In this example, the pressure is sought at which the volume per atom of Ti2Ta2NbC5 (R3m) reaches 10.701 Å³, within 0.008 Å³. The question is answered by calculations with r2SCAN in VASP. Runs are restricted to a fixed set of settings, namely 0, 1.5, 3 and 4.5 GPa.

The search is started at 0 GPa, where 10.808 Å³ is obtained. So far the result is too high. It is known that pressure lowers the volume per atom. Accordingly, 1.5 GPa is tried next, and 10.754 Å³ is obtained. A linear estimate from the last two runs puts the target at about 3.0 GPa. Since the nearest setting that can be used is 3 GPa, the next run is made there. It gives 10.702 Å³. The target is therefore met within the tolerance, and the search ends here after three runs.